Search for the pressure that yields a target lattice parameter c in Zr2HfO6 (I4/mmm)

The pressure at which the lattice parameter c of Zr2HfO6 (I4/mmm) reaches 15.09 Å, within 0.01 Å, is determined from MACE-MPA-0+D3(BJ) calculations performed with MACE 0.3.16. Calculations were restricted to 0, 3, 6 and 12 GPa.

At 0 GPa, a value of 15.31 Å is obtained. 6 GPa was tried next, because the value so far was too high and pressure usually shortens the lattice parameters. It gave 15.20 Å. A straight line through the last two runs reaches the target at about 12.0 GPa. The nearest available setting, 12 GPa, gives 15.09 Å. With this value, the target of 15.09 Å is reached within the tolerance after three runs, and the search was stopped.